Matching a wanted density of states near the Fermi level within a set of crystals of space group R-3c

Which of 10 crystals of space group R-3c has a density of states near the Fermi level of 0.371 states/eV per atom, within 0.030 states/eV per atom? We calculate the density of states near the Fermi level for one candidate at a time, with PBE in GPAW. The atomic positions and cells had been relaxed with PBEsol before these runs.

The table gives the known mean atomic mass of each candidate.

| candidate | mean atomic mass (u) |
|---|---|
| K2Br3 | 63.6 |
| NiSbO3 | 45.7 |
| Au2I3 | 154.9 |
| NiAsO3 | 36.3 |
| Zr3N2 | 60.3 |
| WF3 | 60.2 |
| YNiO3 | 39.1 |
| Li2I3 | 78.9 |
| NaMoO3 | 33.4 |
| Ag2I3 | 119.3 |

Earlier results hold a useful hint for crystals of space group R-3c. Those with a higher mean atomic mass tend to have a higher density of states near the Fermi level. So the mean atomic mass guides the search.

First we calculate Zr3N2. Its density of states near the Fermi level is 0.411 states/eV per atom.

The value is above the target. Next comes WF3, whose mean atomic mass is lower at 60.2 u. The result is 1.008 states/eV per atom.

Against the rule of thumb, WF3 takes us away from the target. The mean atomic mass is not the only factor. The search continues. As the value is too high, the search moved to a lower mean atomic mass, choosing NaMoO3 (33.4 u). The calculation gave 0.220 states/eV per atom.

A linear estimate through the two most recent results gives a mean atomic mass of about 38.5 u. Of the candidates still available, YNiO3 lies nearest at 39.1 u, and its result is 0.388 states/eV per atom.

The result is close enough to 0.371 states/eV per atom, and the search stops here.